We have been working through 14 films that contain gallium to find one with a band gap of 1.868 eV, within 0.080 eV, by calculating the band gap of each candidate in turn with LDA in GPAW 26.7.0.

For each of the candidates, the mean nearest-neighbour distance is available from previous calculations, as shown below.

```
candidate        crystal structure                    film  mean nearest-neighbour distance (Å)
Ga2S3(100)                    Imm2                   7.3 Å                                 2.22
TiNbGa2(110)                  Pmmm                  11.4 Å                                 2.71
GaP(11-20)                wurtzite                   3.8 Å                                 2.28
Nb2GaC(10-10)             P6_3/mmc                   8.0 Å                                 2.26
Ga3Ru(100)                P4_2/mnm                  12.8 Å                                 2.42
ZnGaNiBi(11-20)               P3m1                   4.1 Å                                 2.37
AlGa4As5(010)                   Cm                   8.0 Å                                 2.42
GaBSbAs(11-20)                 R3m                   3.8 Å                                 2.14
Al2GaP3(010)                  Imm2                   5.8 Å                                 2.33
GaCuSe2(110)                 I-42d                   3.9 Å                                 2.32
Ga2Cu(001)                  P4/mmm                   5.8 Å                                 2.59
Ga3AlAs4(010)                   Cm                   5.9 Å                                 2.42
BeGaAgS3(100)                  P-1                  14.6 Å                                 2.17
Ga2SbAs(110)                     –  8 Å, Sb at the surface                                 2.46
```

For films that contain gallium, previous results indicate that the band gap tends to be smaller where the mean nearest-neighbour distance is larger, and the choice of the next candidate followed this trend.

1. A first calculation, for Ga2Cu(001), yielded a band gap of 0.000 eV.
2. That was lower than wanted, so the search continued with Ga2S3(100), which has a smaller mean nearest-neighbour distance at 2.22 Å. Its result was 2.205 eV.
3. A linear estimate from the latest two points places the target at a mean nearest-neighbour distance of about 2.28 Å, and GaP(11-20), whose mean nearest-neighbour distance of 2.28 Å is closest among those left, gave 1.882 eV.

That matches the target of 1.868 eV, and the search was complete.